We want a crystal among 11 crystals of three elements whose mean nearest-neighbour distance is 2.13 Å to within 0.03 Å. Each candidate is calculated separately with SevenNet-0+D3(BJ) in SevenNet.

The candidates and their known mean atomic masses:

| candidate | structure | mean atomic mass (u) |
|---|---|---|
| In2Si2O7 | Fd-3m | 36 |
| WSeS | Cm | 98 |
| BPS4 | I-4 | 28 |
| Ga3InSe4 | Cm | 80 |
| NbAsO5 | Pnma | 35 |
| WMoSe4 | Pm | 99 |
| Sn3Se2S4 | C2/m | 71 |
| HfTiO4 | I-4m2 | 48 |
| BaAl2O4 | P6_322 | 36 |
| Al5Ga3N8 | P1 | 29 |
| AlB2N3 | P-6m2 | 15 |

In earlier results on crystals of three elements, the mean nearest-neighbour distance was mostly larger for those with a higher mean atomic mass. This trend guides the choice.

The first candidate is Sn3Se2S4, with a mean nearest-neighbour distance of 2.61 Å.

The result lies above the target. A crystal with a lower mean atomic mass comes next, Al5Ga3N8 (29 u), and gives 1.90 Å.

Drawing a straight line through the last two points gives a mean atomic mass of about 43 u for the target. HfTiO4, with 48 u, is the nearest remaining candidate and gives 1.99 Å.

The search ends without a match. Based on the results so far and the rule guiding the search, the wanted crystal should have a mean atomic mass between 48 u and 71 u, but none of the untried candidates falls in that range. The closest result was that of HfTiO4, at 1.99 Å.